The volume per atom of Li4AgCl5 (R-3m) is to be brought to 17.020 Å³, within 0.010 Å³, by choice of the strain along [11-20] under uniaxial stress. Runs at several settings are calculated with PET-OMAD-S in UPET 0.3.1. Runs can be performed at the following settings only: -1, 0, +1 and +2 %.

First, 0 % is tried. This gives 17.103 Å³. Because stretching a crystal usually gives it more volume, a value that is too high indicates on which side the next setting should lie. The setting -1 % was taken and yielded 17.021 Å³. Since the tolerance is satisfied, the search stops at this point, after two runs.